Let's find a crystal among 10 crystals that contain carbon whose shear modulus is 168 GPa, within 4 GPa. We run SevenNet 0.13.0 with SevenNet-l3i5 on one candidate at a time.

The table below lists the formation energy for each candidate, taken from earlier calculations.

```
candidate    structure  formation energy (eV/atom)
HfWC              P3m1                       −0.40
HfNb2C3          P-3m1                       −0.71
Si2SnC3           P3m1                        0.37
Hf3Mo3Si2C4      P-3m1                       −0.51
TaV2C3           P-6m2                       −0.30
TiSi4C5            R3m                       −0.20
TaNb2C3         I4/mmm                       −0.56
ZrMo3CN3          P3m1                       −0.55
Ta8C5             R-3m                       −0.60
Hf2Ta2NbC5        R-3m                       −0.79
```

For crystals that contain carbon, earlier results suggest that a higher formation energy mostly goes with a lower shear modulus. That tells us which candidate to try. Starting with ZrMo3CN3, the shear modulus is 106 GPa. This is below the target. The next crystal is Hf2Ta2NbC5, whose formation energy of −0.79 eV/atom is lower. It gives 166 GPa. This is the crystal we were looking for, so the search ends here.